Which of 12 crystals that contain silicon has a maximum zone-centre phonon frequency without LO shift of 364 cm⁻¹, to within 30 cm⁻¹? To answer this, the maximum zone-centre phonon frequency without LO shift is calculated for individual candidates in turn, using PBE+D3(BJ) in CP2K. Earlier calculations provide the volume per atom for each candidate. These values are given in the following table.

| candidate | structure | volume per atom (Å³) |
|---|---|---|
| Si2GeC | P-4m2 | 14.9 |
| SiGeSn2 | P-4m2 | 28.2 |
| Ca2Si | Pnma | 27.0 |
| CaIn2Si2 | P4mm | 27.4 |
| SiGeO4 | Cmmm | 8.8 |
| ZnSiN2 | P-6m2 | 11.6 |
| Ba3Si2 | P4_32_12 | 32.8 |
| ZnSiN2 | P3m1 | 10.5 |
| Si3C | R3m | 14.2 |
| ZnSiN2 | R3m | 10.6 |
| SiAsCl | Ima2 | 26.4 |
| SrSi2 | P6/mmm | 21.8 |

The selection relies on a trend seen in earlier results for crystals that contain silicon: those with a larger volume per atom mostly have a lower maximum zone-centre phonon frequency without LO shift.

The first candidate is ZnSiN2 (P3m1), whose maximum zone-centre phonon frequency without LO shift comes out as 1009 cm⁻¹. With the result too high, a candidate with a larger volume per atom is selected, namely Ba3Si2 at 32.8 Å³. It yields 343 cm⁻¹. This is the crystal that was sought, and the search ends.